### A search among crystals that contain arsenic for a given effective electron mass

One of 10 crystals that contain arsenic with an effective electron mass of 0.63 mₑ, within a tolerance of 0.02 mₑ, is sought. The candidates are calculated in turn with LDA, using SIESTA. The crystal structures had been relaxed beforehand with PBEsol. The band gap of each candidate is known from earlier calculations and is listed in the table below.

| candidate | band gap (eV) |
|---|---|
| Al2SbAs (F-43m) | 0.47 |
| Li6AsPO8 (P23) | 4.33 |
| Al2SbAs (Ima2) | 0.49 |
| Al2GaIn2As5 (Cm) | 0.55 |
| AlB3As4 (P-43m) | 0.98 |
| NaLiAsPN4 (I-4) | 3.89 |
| TaPb2AsO6 (Amm2) | 0.76 |
| Al2In2SbAsP2 (Pm) | 0.36 |
| AlGaInAs3 (Imm2) | 0.45 |
| SrAgAs (P4_2/mmc) | 0.30 |

Among crystals that contain arsenic, earlier results indicate that the effective electron mass is mostly larger where the band gap is larger. The candidates are selected with this in mind.

As the first candidate, SrAgAs is taken. Its effective electron mass comes out as 0.15 mₑ. The value is too low. The next candidate is therefore NaLiAsPN4, whose band gap is larger, at 3.89 eV, and for which 0.56 mₑ is obtained. Since the value falls short of the target, a candidate with a larger band gap is chosen, namely Li6AsPO8 (4.33 eV). The calculation yields 0.63 mₑ. Since this value lies within the tolerance, the crystal is identified as the one that was sought, three runs having been made in all.